We searched 10 crystals of space group I-4 for a crystal whose effective electron mass equals 1.15 mₑ to within 0.04 mₑ, calculating one candidate at a time with r2SCAN in VASP.

Earlier calculations had given the minimum direct gap of every candidate. These values are collected in the following table.

| candidate | minimum direct gap (eV) |
|---|---|
| AlGaAg2S4 | 2.03 |
| AlGaAg2Te4 | 1.14 |
| ZnAgAsO4 | 1.91 |
| AlGaAg2Se4 | 1.28 |
| Ca2WTeO8 | 3.68 |
| MgZnSi2As4 | 1.49 |
| SiGeS4 | 3.01 |
| AlAu2BSe4 | 0.70 |
| KLaZrSnO6 | 4.50 |
| YHf2TaO8 | 4.47 |

Candidates were selected using the trend found earlier for crystals of space group I-4: a larger minimum direct gap mostly came with a larger effective electron mass. Starting with AlGaAg2S4, we obtained 0.22 mₑ. The value was below the target. A crystal with a larger minimum direct gap, YHf2TaO8 at 4.47 eV, was calculated next and yielded 1.91 mₑ. The straight line through the previous two results reached the target at a minimum direct gap of about 3.37 eV. Among those left, Ca2WTeO8 was nearest, at 3.68 eV, and its result was 1.17 mₑ. This value agreed with the target of 1.15 mₑ within the tolerance, and the crystal was taken as the one sought.